Finding the biaxial strain in the (001) plane at which Si3GeO8 (C2/m) reaches a set maximum zone-centre phonon frequency without LO shift

I want the biaxial strain in the (001) plane that brings the maximum zone-centre phonon frequency without LO shift of Si3GeO8 (C2/m) to 902.8 cm⁻¹, within 1.0 cm⁻¹, and I find it through PBEsol calculations in Quantum ESPRESSO. Only the following settings can be used for a run: -2.4, -1.6, -0.8 and 0 %.

The first run, at −1.6 %, gives 913.4 cm⁻¹. Too high so far. I need a second point to see the direction, and the run at −2.4 % gives 919.4 cm⁻¹. A linear estimate from the last two runs puts the target near −0.19 %, so I run at 0 %, the closest setting available. It gives 898.4 cm⁻¹. The straight line through the last two results crosses the target at about −0.50 %. At the nearest setting, −0.8 %, I get 905.8 cm⁻¹. Between the neighbouring settings −0.8 % and 0 % the result passes 902.8 cm⁻¹, but it lands within the tolerance at neither. The nearest result is 905.8 cm⁻¹, at −0.8 %. A straight-line estimate places the target at about −0.48 %.